Searching crystals that contain manganese for a given maximum atomic spin moment

Aim: among 8 crystals that contain manganese, find one with a maximum atomic spin moment of 4.27 μB, within 0.04 μB. Candidates are calculated one by one with HISS in the unnamed code. Values of volume per atom for the candidates come from earlier calculations and are given below.

\begin{tabular}{lr}
\hline
candidate & volume per atom (Å³) \\
\hline
Mn3Cd2Re3Ge4 (Cmmm) & 17.966 \\
KNaMnCl6 (P312) & 28.868 \\
KLiMnCl6 (P312) & 26.501 \\
MnRu5Sn6 (C2/m) & 19.484 \\
MnAlCu2 (Heusler) & 13.715 \\
KMnAgCl6 (P312) & 28.750 \\
MnO (wurtzite) & 13.608 \\
MnCd2Re5Ge4 (Cmmm) & 17.804 \\
\hline
\end{tabular}

For crystals that contain manganese, earlier results link a larger volume per atom with a smaller maximum atomic spin moment in most cases. That trend steers the choice of candidate. KMnAgCl6 is calculated first and gives 3.37 μB. That is too low, so next comes a crystal with a smaller volume per atom: MnCd2Re5Ge4, at 17.804 Å³. It gives 4.27 μB. This is the crystal that was looked for, so the search ends here.